Question: at which biaxial strain in the (001) plane does the density of Sr2RuSnO6 (I4/m) reach 6.86 g/cm³, within 0.03 g/cm³? Calculations with LDA in VASP answer it. Runs are available only at -3, -1.5, 0, +1.5 and +3 %.

Run 1 at 0 % gives 6.62 g/cm³. So far the value is too low. The search moves to -3 % because stretching a crystal usually lowers its density. Result: 6.87 g/cm³. This meets the target of 6.86 g/cm³. No further runs.